### Selecting from crystals that contain selenium by density

Among 8 crystals that contain selenium, the search looks for a density of 6.8 g/cm³, within 0.1 g/cm³. Each candidate receives its own calculation with LDA+SOC in the unnamed plane-wave code.

The table below gives the known mean atomic mass for all candidates.

\begin{tabular}{lrr}
\hline
candidate & structure & mean atomic mass (u) \\
\hline
HfPtSe2S2 & P2/m & 99.27 \\
Al4TeSe2S & P3m1 & 53.19 \\
ScSe & rock salt & 61.96 \\
TiPtSe2S2 & P2/m & 77.50 \\
ZrPtSe2S2 & P2/m & 84.73 \\
PtSnSe2S2 & P2/m & 89.31 \\
MoSeS & P6\_3mc & 68.99 \\
ZrHfSe2S2 & P3m1 & 81.96 \\
\hline
\end{tabular}

The search relies on a trend from earlier results for crystals that contain selenium: where the mean atomic mass is higher, the density is mostly higher as well.

The first result, for ScSe, is 5.4 g/cm³. That is too low, so the next candidate has a higher mean atomic mass: TiPtSe2S2, with a mean atomic mass of 77.50 u. It gives 6.7 g/cm³. With this match, the search concludes after two runs.